Crystals of two elements: selection of a crystal with a given minimum direct gap

A crystal with a minimum direct gap of 6.055 eV, within a tolerance of 0.200 eV, is sought among 8 crystals of two elements. Calculations are performed one crystal at a time, with WC in GPAW. All structures were relaxed beforehand with PBE, and these geometries were kept for the present calculations. The mean atomic mass of each candidate is already known and is listed below.

```
candidate           mean atomic mass (u)
SiO2 (P3_121)                       20.0
WO3 (P6/mmm)                        58.0
SiO2 (R32)                          20.0
ZnO (P6_3mc)                        40.7
CdSe (zinc blende)                  95.7
Si4Ge (Cm)                          37.0
BN (wurtzite)                       12.4
HfO2 (P6_422)                       70.2
```

The choice of candidates is guided by earlier results for crystals of two elements, in which a higher mean atomic mass mostly goes with a smaller minimum direct gap.

Starting with CdSe, a value of 0.366 eV was obtained. As the last result is too low, ZnO, with a lower mean atomic mass (40.7 u), was calculated next and gave 0.569 eV. To bring the value up, the next pick had a lower mean atomic mass. It was BN, whose mean atomic mass was 12.4 u, and the result was 8.237 eV. Since the value was above the target, SiO2 (P3_121) was tried next, with a higher mean atomic mass of 20.0 u. The result was 5.994 eV. The target of 6.055 eV is thereby met within the tolerance, and this crystal is identified as the one sought.